Calculations with HSE06@PBE in GPAW 26.7.0 were used to establish the strain along a shortest lattice vector under uniaxial stress at which Al2GaIn3Se6 (single layer) attained a band gap of 2.327 eV, with a tolerance of 0.009 eV. These calculations were performed on structures previously relaxed with PBE. The grid of settings comprised 0, +0.75, +1.5 and +2.25 % only.

The initial setting was 0 %, giving 2.389 eV. Since the result from the extreme setting used first was too high, all remaining candidates lay on one side of it. The run with +1.5 % followed and yielded 2.266 eV. A linear estimate from the last two runs placed the target near +0.76 %, so the next run was made at +0.75 %, the closest available setting. It gave 2.328 eV. This met the target: at +0.75 %, the value was 2.328 eV, after three runs in total.